Which of 10 crystals that contain arsenic has a band gap of 0.63 eV, within 0.06 eV? To find out, I calculated the band gap with PBE in PySCF for one candidate after another. All structures come from an earlier relaxation with PBEsol, and I used them as they were.

Here are the candidates with their mean atomic mass, which I had before the search.

| candidate | mean atomic mass (u) |
|---|---|
| Ca3AsN (Pm-3m) | 41.83 |
| In5As4P (R3m) | 90.48 |
| Al3AsP2 (Cm) | 36.30 |
| In6SbAs4P (P3m1) | 95.11 |
| Al4As3P (Pmm2) | 45.46 |
| Rh4PbAs (R-3m) | 115.63 |
| SnAsO3 (Fm-3m) | 48.33 |
| LiAsSe2 (Cc) | 59.95 |
| Mg3AsP (P3m1) | 35.76 |
| GaInAs2 (P-4m2) | 83.60 |

Among crystals that contain arsenic, the earlier calculations mostly pair a higher mean atomic mass with a smaller band gap. I applied this rule only to crystals that contain arsenic when choosing the next candidate.

The first candidate was In6SbAs4P. Its band gap came out as 0.00 eV. The value lies below the target, so I went on to LiAsSe2, whose mean atomic mass is lower (59.95 u). It gave 0.46 eV. The last two results place the target at a mean atomic mass of about 46.96 u on a straight line. Nearest among the remaining crystals is SnAsO3 (48.33 u), which gave 0.45 eV. Against the rule of thumb, SnAsO3 took the value further from the target. The mean atomic mass evidently does not decide everything, but I continued the search. Since the result was too low, the next candidate needed a lower mean atomic mass. I chose Ca3AsN, with 41.83 u, and got 0.63 eV. Since this result is within the tolerance, I stopped here. This is the crystal the search was for.